**Search for a wanted volume per atom among crystals that contain oxygen**

This memo describes a search among 16 crystals that contain oxygen for a crystal whose volume per atom is 12.95 Å³, within 0.30 Å³. Each candidate is calculated in turn with PW91 in SIESTA. The table below lists the mean atomic mass of each candidate, which is already known.

| candidate | structure | mean atomic mass (u) |
|---|---|---|
| LuSc2BiO6 | R32 | 57 |
| SrCaTi2O6 | P4/mmm | 32 |
| NbO2 | rutile | 42 |
| Sc2Si2O7 | C2/m | 23 |
| InCu7O4 | P2/m | 52 |
| MnInO3 | P6_3/mmc | 44 |
| KTiO3 | P4mm | 27 |
| BaAg2O2 | I4_1/amd | 77 |
| TiAlBi2O6 | R3 | 59 |
| Ba2HfPbO6 | Fm-3m | 76 |
| La2O3 | P-3m1 | 65 |
| K2TaNbO6 | R3m | 45 |
| ZnH2SO5 | P-1 | 20 |
| CO2 | C2 | 15 |
| LiIO3 | P6_3 | 36 |
| Ti3SiO8 | C222 | 25 |

For crystals that contain oxygen, earlier results indicate that the volume per atom is mostly larger where the mean atomic mass is higher. The choice of candidates follows this trend. The first candidate is Ba2HfPbO6, and its volume per atom comes out at 15.73 Å³. Since the value is too high, the next choice is InCu7O4, with a lower mean atomic mass of 52 u. The result is 14.41 Å³. A straight line through the last two results puts the target at a mean atomic mass of about 25 u. Of the candidates left, Ti3SiO8 comes nearest, at 25 u, and it gives 10.97 Å³. A linear estimate from the last two results places the target near a mean atomic mass of 41 u. The closest remaining candidate is NbO2 (42 u), which gives 12.00 Å³. That is too low. A candidate with a higher mean atomic mass is needed, so K2TaNbO6 (45 u) comes next and gives 13.13 Å³. This crystal meets the requirement, and the search ends here.